For SnC (P6_3mc), we look for the pressure that brings the density to 7.11 g/cm³, within 0.03 g/cm³. Each run uses r2SCAN in the unnamed plane-wave code. The settings we can actually compute are 0, 4, 8, 12 and 16 GPa, and that is the full list.

The first run, at 0 GPa, gives 6.76 g/cm³. Right now we are too low. Here the physics helps: pressure raises the density. That points us to 8 GPa, which gives 7.12 g/cm³.

We are within the tolerance now, so we can stop. In total it takes two runs. Interpolating between our runs, exactly 7.11 g/cm³ lies at about 7.78 GPa.